**Search for a prescribed minimum direct gap among crystals that contain aluminium**

Using the unnamed code with HSEsol, we screen 11 crystals that contain aluminium one by one for a minimum direct gap of 7.729 eV within 0.200 eV. Before these calculations, each structure was relaxed with PBE.

The table gives the known mean atomic mass of every candidate.

| candidate | structure | mean atomic mass (u) |
|---|---|---|
| AlBiO3 | R3c | 56.79 |
| AlN | wurtzite | 20.49 |
| Sc2AlGaO6 | R3 | 28.26 |
| AlGa3O6 | Cm | 33.21 |
| AlIn6N7 | C2/m | 58.14 |
| Al4GaAs4P | R3m | 50.83 |
| YSc3AlN5 | R3m | 32.08 |
| AlAgSeS | R3m | 61.47 |
| AlBO3 | R-3c | 17.16 |
| Y2Al3BN6 | Cm | 29.47 |
| Al3Ga2CuO8 | P1 | 29.42 |

Among crystals that contain aluminium, a higher mean atomic mass has mostly gone with a smaller minimum direct gap in earlier results, and this guides the search.

The calculation begins with AlBiO3 and yields 4.016 eV. Too low. A lower mean atomic mass is needed, so Y2Al3BN6 (mean atomic mass 29.47 u) is calculated, giving 3.409 eV. The result of Y2Al3BN6 moved away from the target, against the rule of thumb, so the mean atomic mass is not all that counts. The search continues. To raise the result, the next candidate has a lower mean atomic mass: AlN at 20.49 u, yielding 5.316 eV. The value is too low. AlBO3, with a lower mean atomic mass (17.16 u), gives 7.848 eV. The search stops here: this is the crystal sought.